Sought: the strain along [010] under uniaxial stress at which ZrTi2GeO8 (P2) has a volume per atom of 12.329 Å³, within 0.006 Å³. Calculations with PBE in VASP 6.6.1. Only the settings -1.5, 0, +1.5 and +3 % are available for runs.

First run at −1.5 % gives 12.210 Å³.
As stretching a crystal usually gives it more volume, a value that is too low points to +1.5 %. That run gives 12.289 Å³.
A straight line through the last two results points to about +3.0 %. The nearest setting, +3 %, gives 12.329 Å³.
The search is complete after three runs, as this result lies within tolerance.

The table lists every run in the order performed.

\begin{tabular}{lr}
\hline
strain (\%) & volume per atom (Å³) \\
\hline
-1.5 & 12.210 \\
1.5 & 12.289 \\
3 & 12.329 \\
\hline
\end{tabular}